For WMoTeS3 (single layer), the aim is an effective electron mass of 0.47 mₑ within 0.01 mₑ, reached by varying the biaxial strain in its plane. The runs use optB88-vdW in CP2K. A relaxation with r2SCAN preceded these calculations and supplied the crystal structures. Calculations are available only at the settings 0, +0.8, +1.6 and +3.2 %.

The opening run is made at +1.6 % and gives 0.40 mₑ. The value is below the target, but one result cannot show how the setting should change. A second run at +3.2 % gives 0.37 mₑ. The last step moved in the wrong direction, so the next run is made on the other side, at +0.8 %. It gives 0.43 mₑ. A straight line through the last two runs reaches the target at about −0.80 %. The nearest available setting is 0 %, which gives 0.47 mₑ. The target of 0.47 mₑ is thereby met within the tolerance, and the search ends after four runs.